### Matching a target shear modulus within a set of crystals of space group P-6m2

Which of 12 crystals of space group P-6m2 has a shear modulus of 33 GPa, within 1 GPa? To find out, we calculate the shear modulus for one candidate after another with rev-vdW-DF2 in CP2K 2026.2. For each candidate, the mean nearest-neighbour distance is known from earlier work, and the table below summarises it.

```json
[
  {"candidate": "WMoSe4", "mean nearest-neighbour distance (Å)": 2.55},
  {"candidate": "BaLiSb", "mean nearest-neighbour distance (Å)": 3.08},
  {"candidate": "TaCdSe2", "mean nearest-neighbour distance (Å)": 2.70},
  {"candidate": "WMoS4", "mean nearest-neighbour distance (Å)": 2.41},
  {"candidate": "GeSiC2", "mean nearest-neighbour distance (Å)": 1.83},
  {"candidate": "TaWSe2S2", "mean nearest-neighbour distance (Å)": 2.51},
  {"candidate": "Ca3Te2Se", "mean nearest-neighbour distance (Å)": 3.10},
  {"candidate": "TaNbS4", "mean nearest-neighbour distance (Å)": 2.48},
  {"candidate": "TaMoSe4", "mean nearest-neighbour distance (Å)": 2.58},
  {"candidate": "TaWTe4", "mean nearest-neighbour distance (Å)": 2.79},
  {"candidate": "AlInTe2", "mean nearest-neighbour distance (Å)": 2.74},
  {"candidate": "TiSiC2", "mean nearest-neighbour distance (Å)": 1.91}
]
```

Earlier results for crystals of space group P-6m2 show that those with a larger mean nearest-neighbour distance mostly have a lower shear modulus, and this guides which candidate to try next.

1. The first candidate is TaWTe4, and its shear modulus comes out as 25 GPa.
2. Below target. The next choice is TaWSe2S2, with a smaller mean nearest-neighbour distance of 2.51 Å. Its result is 33 GPa.

Since the result agrees with the target value, 33 GPa, within the tolerance, this is the crystal we wanted.